This search goes through 11 crystals of space group P3m1 looking for an effective electron mass of 0.49 mₑ within 0.01 mₑ. The effective electron mass of each candidate comes from a separate LDA calculation in ABINIT. From earlier calculations, the minimum direct gap of every candidate is already known:

```
candidate  minimum direct gap (eV)
MgBeSe2                       2.62
B3Sb2As                       1.19
MgCdSe2                       1.25
AlInP2                        1.58
AlBN2                         5.45
MgZnSe2                       1.57
YScGaN3                       1.66
Mg3ZnS4                       2.64
Mg3ZnSe4                      1.86
InAlSb2                       0.47
Mg3ZnO4                       2.23
```

Earlier results for crystals of space group P3m1 show that those with a larger minimum direct gap mostly have a larger effective electron mass. This guides which candidate to try next.

To begin, we calculate MgZnSe2 and obtain 0.12 mₑ. The result is below the target. Next is AlBN2, whose minimum direct gap is larger at 5.45 eV, and it comes out at 0.49 mₑ. This crystal meets the target within the tolerance. The search took two runs in total.